Crystals that contain sulfur: search for a given formation energy

Among 14 crystals that contain sulfur, we looked for a formation energy of -0.2515 eV/atom to within 0.0500 eV/atom, calculating one candidate at a time with PBEsol in GPAW 26.7.0.

The table below gives the known mean atomic mass of each candidate.

```
candidate           mean atomic mass (u)
Ge4Te3S (Pm)                        88.2
Al4TeSeS2 (Fmm2)                    47.3
CaS (rock salt)                     36.1
Zn2Sn2SeS3 (Pm)                     67.9
La2TiGaS6 (Fm-3m)                   58.8
Fe2PbS3 (Cmcm)                      69.2
La2NbCoS6 (P4/mmm)                  62.2
ZnHgS2 (P3m1)                       82.5
RuTeS (Cm)                          86.9
Mg3ZnS4 (P-43m)                     33.3
Rh3Sn2S2 (R-3m)                     87.2
Fe2TeSO8F2 (C2)                     31.2
Ge3SeS2 (Immm)                      60.2
Sb2TeS2 (I4/mmm)                    87.0
```

The choice followed earlier results for crystals that contain sulfur, in which a higher mean atomic mass was mostly accompanied by a higher formation energy.

For ZnHgS2, the first candidate, the result was -0.4858 eV/atom. This was too low, so a crystal with a higher mean atomic mass came next: Ge4Te3S, whose mean atomic mass is 88.2 u. It gave -0.1291 eV/atom. A straight line through the last two results put the target at a mean atomic mass of about 86.2 u. The nearest remaining candidate was RuTeS (86.9 u), which gave -0.2847 eV/atom. So this was the crystal in question, found after three runs.